We search 9 films that contain calcium for a crystal with an ionisation energy of 3.65 eV, accepting deviations up to 0.08 eV. Each candidate is calculated separately with PBE in VASP. The table below gives, for each candidate, the band gap obtained in earlier calculations.

```
candidate           crystal structure                    film  band gap (eV)
CaSe(001)                   rock salt                   5.9 Å           2.47
SrCa2BiP(110)                  P4/mmm                   6.1 Å           0.55
CaBe2CS(11-20)                   P3m1                   3.4 Å           1.11
Ca4ZnO5(110)                     I4/m                   5.3 Å           1.75
CaTi2O5(010)                     Pmmn                  11.8 Å           2.83
CaTiTeO2(11-20)                  P3m1                   3.7 Å           1.62
CaMg2Bi2(0001)                  P-3m1                   7.6 Å           0.57
CaMgS2(10-10)                    R-3m                   6.7 Å           1.84
Sr3Ca6BiSb2P3(110)                  –  9 Å, Sb at the surface           0.33
```

The choice of candidate follows a trend seen in earlier results for films that contain calcium: where the band gap is larger, the ionisation energy is mostly higher as well.

The calculation for CaMgS2(10-10), the first candidate, yields 5.09 eV. This is too high, so the next candidate should have a smaller band gap. We choose CaMg2Bi2(0001), whose band gap is 0.57 eV, and obtain 3.93 eV. Since the result lies above the target, we turn to a crystal with a smaller band gap, namely Sr3Ca6BiSb2P3(110) at 0.33 eV. It gives 3.55 eV. The straight line through the last two results hits the target near 0.39 eV in band gap. Of the crystals left, SrCa2BiP(110) is nearest, with 0.55 eV. It comes out at 3.82 eV. The search ends here without a match. Judging from the results so far and the rule that guided the selection, the sought crystal should have a band gap between 0.33 eV and 0.55 eV, yet none of the untried candidates falls within that interval. The closest result was that of Sr3Ca6BiSb2P3(110), with 3.55 eV.